Among 9 crystals of space group R-3m, we want one whose volume per atom comes to 8.1 Å³, within 0.5 Å³. Calculations run one candidate at a time with PBEsol in VASP. Below is the mean atomic mass for all candidates, known before the search starts.

\begin{tabular}{lr}
\hline
candidate & mean atomic mass (u) \\
\hline
Si3Ge & 39.2 \\
CuPt & 129.3 \\
GeCN2 & 28.2 \\
K2AuH3 & 46.4 \\
LiBiSe2 & 93.5 \\
NaCrO2 & 26.7 \\
CaSiH6 & 9.3 \\
Ge2Sb2Te5 & 114.1 \\
Mg2NCl & 24.5 \\
\hline
\end{tabular}

Past results for crystals of space group R-3m point the way: a higher mean atomic mass has mostly come with a larger volume per atom, and the choice follows from that.

To start, we calculate NaCrO2 and get 10.1 Å³.

The result is too high, so the next mean atomic mass should be lower. CaSiH6 has 9.3 u. It gives 8.4 Å³.

With that, the crystal we were after is found, after two runs.